The aim is a crystal among 9 crystals that contain gallium whose band gap is 1.0 eV, within 0.1 eV. The band gap is obtained with vdW-DF-cx in SIESTA for one candidate after another. All calculations use crystal structures relaxed previously with PBEsol.

Known values of the mean atomic mass for all candidates are given below.

<table>
<tr><th>candidate</th><th>structure</th><th>mean atomic mass (u)</th></tr>
<tr><td>YSc2GaN4</td><td>C2/m</td><td>38.1</td></tr>
<tr><td>Al4GaB7N12</td><td>P3m1</td><td>17.6</td></tr>
<tr><td>HfGa</td><td>WC type</td><td>124.1</td></tr>
<tr><td>MnGa2O4</td><td>spinel</td><td>36.9</td></tr>
<tr><td>Sr2GaSbO6</td><td>P4/mcc</td><td>46.3</td></tr>
<tr><td>Al3GaSe6</td><td>R-3</td><td>62.4</td></tr>
<tr><td>Mn2GaCdNi4</td><td>R-3m</td><td>65.8</td></tr>
<tr><td>Sr2GaSbO6</td><td>I4/m</td><td>46.3</td></tr>
<tr><td>AlGaIn2SbAs3</td><td>Pmm2</td><td>84.1</td></tr>
</table>

Among crystals that contain gallium, a higher mean atomic mass has mostly gone with a smaller band gap in earlier results. The search uses this to pick the next candidate.

The search starts with Al3GaSe6, which gives 0.2 eV.

This is too low, so a crystal with a lower mean atomic mass is next: MnGa2O4, at 36.9 u. It gives 1.0 eV.

This is the crystal sought. The search took two runs.